Which of 9 point defects in crystals that contain thallium has a defect formation energy of 4.06 eV, to within 0.10 eV? To answer this, the defect formation energy is calculated candidate by candidate with PBEsol, using GPAW 26.7.0. Values of the outward shift of the neighbours from earlier calculations are available for all candidates and are listed below.

| candidate | crystal structure | defect | mean outward shift of neighbours (Å) |
|---|---|---|---|
| LaTlSe2 | R-3m | Se-on-Tl antisite, cell of 28 atoms | 0.01 |
| InTlS2 | R-3m | In vacancy, cell of 27 atoms | 0.19 |
| CsTlICl | P4mm | I vacancy, cell of 31 atoms | -0.10 |
| TlMo3Te3 | P6_3/m | Te-on-Tl antisite, cell of 28 atoms | -0.02 |
| Al3Tl3SbAs2P3 | P31m | As-on-Tl antisite (next to 1 As and 3 P), cell of 36 atoms | -0.06 |
| ZnTl2GeSe4 | I-42m | Ge vacancy, cell of 31 atoms | 0.35 |
| Ga2Tl2Te3Se | Fmm2 | Te vacancy (site 2 of 2), cell of 31 atoms | -0.17 |
| Na6TlBi | R-3m | Bi vacancy, cell of 31 atoms | 0.04 |
| Li5Tl2 | R-3m | Li vacancy (site 2 of 3), cell of 27 atoms | -0.05 |

Since earlier results for point defects in crystals that contain thallium show a higher defect formation energy mostly accompanying a larger outward shift of the neighbours, this relation serves as a guide in the search.

The first candidate is the Se-on-Tl antisite in LaTlSe2, for which the defect formation energy comes out as 3.11 eV. The result is below the target, so we continue with the In vacancy in InTlS2, a candidate with a larger outward shift of the neighbours (0.19 Å), and obtain 4.10 eV. That agrees with the target of 4.06 eV closely enough, so this is the crystal in question, and the search stops.